The question addressed here is at which biaxial strain in the (001) plane the mean nearest-neighbour distance of Sc3In2N5 (I4/mmm) reaches 2.2260 Å, within 0.0009 Å, and calculations with Quantum ESPRESSO at the PBEsol level are used to answer it. It should be kept in mind that the available settings are limited to -3, -2, -1 and 0 %.

The opening run is made at −3 % and returns 2.1999 Å. The result so far was too low, and since stretching a crystal usually moves its atoms apart, the next run used −2 %, which gave 2.2172 Å. Moving in the right direction without yet reaching the target, the search proceeds to −1 %, where the result is 2.2257 Å. This lies within the tolerance, and the search ended there.